To locate the biaxial strain in the (0001) plane that brings the volume per atom of In7AsP6 (R3m) to 27.51 Å³ (tolerance 0.05 Å³), we carried out a series of PET-OMat-S calculations with UPET 0.3.1. Calculations are available only at the following settings: -0.8, 0, +0.8 and +1.6 %.

An initial calculation at +0.8 % yields 27.20 Å³. Because stretching a crystal usually gives it more volume, a value that is too low indicates on which side the target lies. The next run was therefore made at +1.6 % and yielded 27.53 Å³. The result is within the tolerance, so no further runs were required.